# On the shear modulus of crystals that contain arsenic and the choice of a crystal with a set value

To find which of 12 crystals that contain arsenic reaches a shear modulus of 9 GPa to within 2 GPa, candidates were calculated in turn using PBEsol as implemented in VASP. Values of the mean nearest-neighbour distance from earlier calculations are available for all candidates and are given in the table.

| candidate | mean nearest-neighbour distance (Å) |
|---|---|
| BaPb2As2 (P-3m1) | 2.971 |
| Mg6Sb3As (Cm) | 2.779 |
| ZnSiAsP (P3m1) | 2.284 |
| RbMg4As2P (P4/mmm) | 2.764 |
| Ga3As2N (Cmc2_1) | 2.130 |
| Ca6As3Br2Cl (P31m) | 2.850 |
| Ca3AsN (Pm-3m) | 2.550 |
| AlIn2As3 (Imm2) | 2.516 |
| B3BiSbAs (P3m1) | 2.176 |
| Ga4Sb2AsP (P-42m) | 2.472 |
| B3AsO6 (C2) | 1.415 |
| In4AsP2N (R3m) | 2.413 |

The choice was guided by earlier results for crystals that contain arsenic, in which a larger mean nearest-neighbour distance usually accompanied a lower shear modulus.

1. The first candidate is RbMg4As2P, whose shear modulus comes out as 17 GPa.
2. Too high a value calls for a larger mean nearest-neighbour distance, so BaPb2As2, with 2.971 Å, follows and gives 7 GPa.

This crystal is therefore the one that was sought, and the search ended there.